At which thickness of a film with (101) faces does the mean nearest-neighbour distance of Hf2Si (I4/mcm) come to 2.686 Å, within 0.001 Å? This was determined from PET-OMAD-S calculations in UPET. Only the settings 4, 6, 8 and 10 Å are accessible in the present set of runs.

We started at 6 Å, which gives 2.674 Å.

This is too low. Since one run does not show which direction to take, a second run was made at 10 Å, giving 2.686 Å.

Since this result is within the tolerance, no further runs were needed. In total, the search took two runs.